# Determination of the strain along [001] under uniaxial stress that gives GaAlAs2 (P-4m2) a prescribed band gap

For GaAlAs2 (P-4m2), the strain along [001] under uniaxial stress is sought at which the band gap equals 0.947 eV, within 0.005 eV. Calculations with LDA, carried out in GPAW 26.7.0, provide the answer. It should be understood that results can be obtained solely at -1, 0, +1 and +2 %.

At 0 %, the starting point, the result is 1.029 eV. The result lies above the target. To establish which way to move, a second run is made at −1 %, yielding 1.045 eV.

As the previous change moved the result away from the target, the search turns to the other side, to +1 %. The value there is 0.990 eV. A linear estimate from the last two results places the target near +2.6 %. The run is therefore made at +2 %, the closest setting available, and yields 0.945 eV. This result agrees with the target of 0.947 eV within the tolerance, and the search ends after four runs.